At which pressure does the change in volume per atom of GaAl3N4 (P-43m) reach −3.617 %, within 0.200 %? We answer this with PBEsol calculations in Quantum ESPRESSO. We can only run the calculations at 4, 8, 12 and 16 GPa.

We start at 4 GPa and get −1.921 %. The value from the first run, made at the extreme setting, is too high. With only one direction left, we take 12 GPa next. The result is −5.283 %. The linear estimate from the last two runs puts the target near 8.0 GPa. We run at 8 GPa, the closest setting available, and get −3.671 %. The result matches the target within the tolerance, so we stop here.